We look for an ionisation energy of 5.07 eV, within 0.03 eV, among 10 films with (11-20) faces that contain phosphorus, calculating one candidate at a time with LAK in VASP. The structures used here come from an earlier relaxation with PBEsol, a different method.

Here is the band gap of each candidate, as found in earlier calculations.

```
candidate          crystal structure                     film  band gap (eV)
Al5Sb3P2(11-20)                    –   11 Å, P at the surface          1.804
BeSiP2(11-20)                      –   11 Å, P at the surface          0.550
GaIn4As2P3(11-20)                R3m                    6.2 Å          0.885
Al2PN(11-20)                    P3m1                    6.9 Å          2.190
Mg3P2(11-20)                   P-3m1                   10.3 Å          1.530
Al2SbP(11-20)                   P3m1                   12.3 Å          1.257
Be3Si3SbP5(11-20)                  –  11 Å, Sb at the surface          0.582
Ga4InP5(11-20)                   R3m                    3.9 Å          2.252
B2PN(11-20)                      R3m                    8.7 Å          0.702
GaInP2(11-20)                    R3m                    8.0 Å          1.821
```

Earlier results show a rule for films with (11-20) faces that contain phosphorus: if the band gap is larger, the ionisation energy is mostly higher too. The choice follows this rule.

The calculation for GaInP2(11-20), the first candidate, gives 5.69 eV.

Since the value is too high, the next candidate has a smaller band gap: B2PN(11-20) with 0.702 eV, giving 5.01 eV.

The last two results give a linear estimate of about 0.801 eV for the band gap. Of the remaining crystals, GaIn4As2P3(11-20), at 0.885 eV, is nearest, and it gives 5.40 eV.

After three runs, we stop. The results and the search rule point to a band gap between 0.702 eV and 0.885 eV for the wanted crystal. No candidate left untried has a value there. The nearest we found was 5.01 eV, for B2PN(11-20).